**A computational search of crystals that contain aluminium for a specified band gap**

Among 9 crystals that contain aluminium, the aim is a band gap of 2.21 eV (tolerance 0.10 eV). Candidates are calculated one by one using HSEsol in VASP 6.6.1. Prior relaxation of the structures used PBE.

The mean atomic mass of each candidate is already known and listed below.

| candidate | structure | mean atomic mass (u) |
|---|---|---|
| AlGa3P4 | P-43m | 45.01 |
| AlSb | rock salt | 74.37 |
| AlIn3As2P2 | Cm | 72.90 |
| Al2GaN3 | P-3m1 | 27.62 |
| Al2GaInSb4 | P-4m2 | 90.69 |
| Al4GaInSb6 | P3m1 | 85.25 |
| NdAlO3 | R-3c | 43.84 |
| Al2SbAs | P-4m2 | 62.66 |
| AlGa2Sb3 | Imm2 | 88.62 |

Among crystals that contain aluminium, previous calculations indicate that those with a higher mean atomic mass tend to have a smaller band gap. The search uses this trend.

The search begins with Al4GaInSb6. Its calculated band gap is 0.78 eV. Since the value lies below the target, we choose Al2SbAs, a crystal with a lower mean atomic mass (62.66 u). It returns 1.79 eV. To raise the result, the search moves to a lower mean atomic mass with AlGa3P4 (45.01 u), which gives 2.21 eV. This is the crystal sought, and the search ends after three runs.